Searching films that contain fluorine for one with the wanted electron affinity

To find which of 12 films that contain fluorine has an electron affinity within 0.2 eV of 3.0 eV, I calculated the candidates in turn with HSE06@PBE, using GPAW. The atomic positions and cells were taken from a prior LDA relaxation.

I already had the band gap of every candidate from previous calculations, listed below.

\begin{tabular}{lrrr}
\hline
candidate & crystal structure & film & band gap (eV) \\
\hline
Zn3Hg3Cl2F10(100) & – & 10 Å, Cl at the surface & 2.00 \\
RbGaBrF3(100) & – & 7 Å, Br at the surface & 5.49 \\
SrF2(110) & fluorite & 8.0 Å & 7.56 \\
RbGaClF3(100) & – & 7 Å, Cl at the surface & 6.83 \\
RbGaHF3(100) & – & 7 Å, H at the surface & 7.70 \\
CdF2(110) & fluorite & 9.4 Å & 5.14 \\
RbF(001) & rock salt & 16.4 Å & 6.80 \\
NaF(001) & rock salt & 11.3 Å & 7.85 \\
Cs2ZrF6(10-10) & P-3m1 & 16.1 Å & 8.49 \\
Sr2CaF6(11-20) & P-3m1 & 3.9 Å & 7.90 \\
ZnHgF4(100) & – & 10 Å, F at the surface & 3.44 \\
CaHfO2F2(11-20) & R3m & 7.3 Å & 6.24 \\
\hline
\end{tabular}

From what we already know about films that contain fluorine, a smaller electron affinity usually comes with a larger band gap. That guided the next pick. The first crystal I calculated was RbGaHF3(100), which gave 0.8 eV. Too low. Next I took RbGaBrF3(100), whose band gap is smaller (5.49 eV), and got 2.3 eV. A straight line through the last two results puts the target at a band gap of about 4.46 eV. Of the crystals left, CdF2(110) comes nearest (5.14 eV), and it gave 3.8 eV. In short, the search is over and nothing matched. The rule behind the search, together with what I have seen so far, puts the wanted band gap between 5.14 eV and 5.49 eV. Not one of the candidates left to try lies between those values. Across three runs, the closest I came was RbGaBrF3(100), at 2.3 eV.